Adjusting share of Nb replaced by W to reach a set lattice parameter a for NbC (rock salt)

PET-MAD-S 1.6 calculations in UPET 0.3.1 are used to find at which share of Nb replaced by W the lattice parameter a of NbC (rock salt) equals 4.421 Å, within 0.007 Å. The accessible settings are limited to 0, 25, 50, 75 and 100 %, and no intermediate values can be run.

The first run, at 25 %, gives 4.460 Å. Too high so far. With only one run the direction is unknown, so 0 % is tried next and gives 4.500 Å. A straight line through the last two runs reaches the target at about 49 %. The nearest available setting is 50 %, which gives 4.424 Å. The search is complete, since this value is within the tolerance.